# Searching point defects in crystals that contain cadmium for a target change in volume per atom

Among 15 point defects in crystals that contain cadmium, we seek one whose change in volume per atom is 1.77 %, within 0.20 %. Calculations with r2SCAN in the unnamed code check the candidates one at a time. Earlier calculations supply one number per candidate: its distance to the site's neighbours. The table gives these numbers.

```json
[
  {"candidate": "MgZnCdTe3", "crystal structure": "P3m1", "defect": "B-doped, cell of 24 atoms", "mean distance to neighbours (Å)": 2.45},
  {"candidate": "CdS", "crystal structure": "wurtzite", "defect": "I-doped, cell of 48 atoms", "mean distance to neighbours (Å)": 3.00},
  {"candidate": "Cd3Se2S", "crystal structure": "Cm", "defect": "8.33% Br", "mean distance to neighbours (Å)": 2.90},
  {"candidate": "Cd5Se2S3", "crystal structure": "R3m", "defect": "12.5% Sb", "mean distance to neighbours (Å)": 2.75},
  {"candidate": "Mg2ZnCdSe4", "crystal structure": "I-42m", "defect": "I-doped, cell of 32 atoms", "mean distance to neighbours (Å)": 2.95},
  {"candidate": "MgCd2Hg2Te5", "crystal structure": "I-4m2", "defect": "Bi-doped, cell of 30 atoms", "mean distance to neighbours (Å)": 2.83},
  {"candidate": "ScInCdO4", "crystal structure": "R3m", "defect": "Ge-doped, cell of 28 atoms", "mean distance to neighbours (Å)": 2.00},
  {"candidate": "CdAs2", "crystal structure": "I4_122", "defect": "Ir-doped, cell of 24 atoms", "mean distance to neighbours (Å)": 2.43},
  {"candidate": "Zn2CdHgS4", "crystal structure": "P3m1", "defect": "Sb-doped, cell of 32 atoms", "mean distance to neighbours (Å)": 2.71},
  {"candidate": "MgCdSeS", "crystal structure": "Pmm2", "defect": "Br-doped, cell of 32 atoms", "mean distance to neighbours (Å)": 2.83},
  {"candidate": "Cd3SeS2", "crystal structure": "P-3m1", "defect": "As-doped, cell of 24 atoms", "mean distance to neighbours (Å)": 2.76},
  {"candidate": "CdSiAs2", "crystal structure": "I-42d", "defect": "S-doped, cell of 32 atoms", "mean distance to neighbours (Å)": 2.53},
  {"candidate": "MgCdHg3S5", "crystal structure": "Imm2", "defect": "16.7% Ag", "mean distance to neighbours (Å)": 2.52},
  {"candidate": "CdAg2SnSe2S2", "crystal structure": "Fmm2", "defect": "Br-doped, cell of 32 atoms", "mean distance to neighbours (Å)": 2.90},
  {"candidate": "Cd5HgSe5S", "crystal structure": "R3", "defect": "Sb-doped, cell of 48 atoms", "mean distance to neighbours (Å)": 2.80}
]
```

Among point defects in crystals that contain cadmium, a larger distance to the site's neighbours mostly goes with a larger change in volume per atom, according to earlier results. The search uses this to pick the next candidate. MgCdHg3S5 with 16.7% Ag comes first. It gives -1.20 %. The result is below the target. We turn to a crystal with a larger distance to the site's neighbours: Cd3Se2S with 8.33% Br, at 2.90 Å. Its result is 1.77 %. That matches the target of 1.77 %. The search ends here, after two runs.